Among 11 crystals that contain zinc, we want the one whose band gap lies within 0.07 eV of 0.77 eV. We calculate the band gap for one candidate at a time with PBE, using SIESTA.

Previous calculations provide the formation energy for every candidate:

| candidate | structure | formation energy (eV/atom) |
|---|---|---|
| Zn6AlBi | R-3m | 0.110 |
| Na6ZnCd2 | C2/m | 0.006 |
| CaZn2N2 | P-3m1 | -0.650 |
| Zn3Cd5Te8 | Cm | -0.372 |
| Mg2Zn2SiSnO8 | Imm2 | -2.052 |
| ZnCdW2O8 | P2 | -1.902 |
| Zn5PbSe6 | P3m1 | -0.588 |
| ZnRuB4 | Pmm2 | 0.159 |
| ZnCdHgS3 | P3m1 | -0.586 |
| Zn6GaBi | R-3m | 0.138 |
| ZnSi2GeP4 | I-4 | -0.060 |

We rely on a trend seen earlier for crystals that contain zinc: where the formation energy is higher, the band gap is mostly smaller. This helps decide which candidate comes next.

First up is ZnCdHgS3, with a calculated band gap of 0.60 eV. Too low. We move to a crystal with a lower formation energy, namely CaZn2N2 (-0.650 eV/atom), which gives 0.77 eV. This is close enough to the target, and the search among the candidates ends here after two runs.